Search for the strain along [0001] under uniaxial stress that gives In7As2P5 (R3m) a target volume per atom

At which strain along [0001] under uniaxial stress does In7As2P5 (R3m) have a volume per atom of 27.21 Å³? A deviation of up to 0.03 Å³ is accepted. The search uses MACE-MPA-0 calculations run in MACE. Runs are possible only at the following settings: -2.4, -1.2, 0, +1.2 and +2.4 %.

The first run is made at 0 %. It gives 27.51 Å³. The current value is too high. It is known that stretching a crystal usually gives it more volume. The next setting is chosen on that basis. The run uses -1.2 %. It gives 27.36 Å³.

By a straight line through the last two points, the target lies near -2.4 %. -2.4 % is the nearest setting available. It yields 27.20 Å³. The condition is fulfilled. No further runs are needed.